### Finding the biaxial strain in the (001) plane that gives Ge2N2O (Cmc2_1) the band gap we want

So, for Ge2N2O (Cmc2_1): which biaxial strain in the (001) plane brings its band gap to 2.390 eV, to within 0.020 eV? We'll work it out with LDA, using VASP. Keep in mind that the choices are 0, +1, +2 and +3 %. We can't do a run at any other setting.

The first run, at +2 %, gives 2.528 eV. The value is above the target, but one run doesn't tell us which way to move. At +1 % we get 2.633 eV.

A linear estimate based on the last two runs says about +3.3 %. The nearest setting we have is +3 %, giving 2.376 eV. This result meets the target within the tolerance, and with three runs made, we're finished.

Putting all of those runs in one place, in order, gives the following table.

| strain (%) | band gap (eV) |
|---|---|
| 2 | 2.528 |
| 1 | 2.633 |
| 3 | 2.376 |